### Searching among crystals of space group P4mm for a wanted density

Among 11 crystals of space group P4mm, one with a density of 6.275 g/cm³ is wanted. Results within 0.200 g/cm³ count as a match. The density comes from PBE calculations in CP2K, done for one candidate after another.

Each candidate has a known mean atomic mass. These values are given below.

```
candidate,mean atomic mass (u)
Li2TaNbO6,38
AlPt2Ir2As,146
LiTaO3,47
Zr2Ge2SeO,70
Zr2Ge2TeO,79
Al3NiAgIr,73
MnCr3AlGa,51
Zr2Ge2SO,63
ZrPbSe3,107
PbTiO3,61
Ta2SeSN2,83
```

Among crystals of space group P4mm, a higher mean atomic mass mostly goes with a higher density. This is known from earlier results. It helps us choose the next candidate.

First, Zr2Ge2TeO is calculated. The result is 6.821 g/cm³. This is too high. The next choice is Al3NiAgIr, which has a lower mean atomic mass of 73 u. Its result is 8.556 g/cm³. The rule of thumb did not work for Al3NiAgIr. Its result moved away from the target. Clearly, the mean atomic mass is not the only factor. The search goes on. Since the value is too high, the search moves to a lower mean atomic mass. The next candidate is LiTaO3, with 47 u. It gives 6.318 g/cm³. This crystal meets the target. No further candidates need to be checked.